# Biaxial strain in the (001) plane as a control on the density of Sr2ZrHfO6 (P4/mcc)

Calculations with PBE in Quantum ESPRESSO 7.5 serve to locate the biaxial strain in the (001) plane at which Sr2ZrHfO6 (P4/mcc) reaches a density of 6.308 g/cm³, within 0.010 g/cm³. The available settings were limited to -0.75, 0, +0.75 and +1.5 %.

The first run, at +1.5 %, gives 6.239 g/cm³. The value so far is too low. Since stretching a crystal usually lowers its density, the next setting is 0 %, which gives 6.381 g/cm³. The last two runs, joined by a straight line, point to about +0.77 %. The run is made at +0.75 %, the nearest available setting, with a result of 6.310 g/cm³. This is within the tolerance, and the search ends after three runs.